Calculations with PBEsol in VASP 6.6.1 were used to determine the share of S replaced by As at which MgZnHg2S4 (Pmm2) attains a lattice parameter a of 4.0137 Å, within 0.0030 Å. Only the settings 0, 6.25, 12.5 and 25 % are accessible in the present set of runs.

A first calculation at 12.5 % results in 3.9738 Å. Being too low, the result alone does not indicate the way to go, so we tried 0 % next and obtained 4.0127 Å. The result agrees with the target of 4.0137 Å within the tolerance, so the search stopped here.